Finding a crystal with a wanted band gap among crystals of three elements

The task is to find which of 11 crystals of three elements comes to a band gap of 4.199 eV, allowing 0.100 eV. The candidates are calculated with HSEsol in VASP 6.6.1, one at a time. The crystal structures used here had been relaxed beforehand with a different method, PBE.

The table below lists the known mean atomic mass for each of the candidates.

<table>
<tr><th>candidate</th><th>mean atomic mass (u)</th></tr>
<tr><td>HfGe5N8 (Pm)</td><td>47</td></tr>
<tr><td>NbWO4 (P-42_1m)</td><td>57</td></tr>
<tr><td>In4AsP3 (P-43m)</td><td>78</td></tr>
<tr><td>HfTiO4 (P2_1/m)</td><td>48</td></tr>
<tr><td>Ga4As3P (Amm2)</td><td>67</td></tr>
<tr><td>Zr3TiO8 (Amm2)</td><td>37</td></tr>
<tr><td>Cd4TeSe3 (P-43m)</td><td>102</td></tr>
<tr><td>Cd2SeS (Pm)</td><td>84</td></tr>
<tr><td>Cd4Te3Se (P-43m)</td><td>114</td></tr>
<tr><td>Hf3SiO8 (C2/m)</td><td>58</td></tr>
<tr><td>Sc2InN3 (C2/m)</td><td>41</td></tr>
</table>

Among crystals of three elements, the band gap has mostly been found to decrease as the mean atomic mass becomes higher in earlier results, so this helped decide which candidate to try next.

The first candidate is Cd4Te3Se, and its band gap comes out as 1.202 eV.

The result lies below the target, so Hf3SiO8 is tried next, as its mean atomic mass is lower (58 u). It gives 4.224 eV.

This result is close enough to the target of 4.199 eV, so the search ends with this crystal after two runs.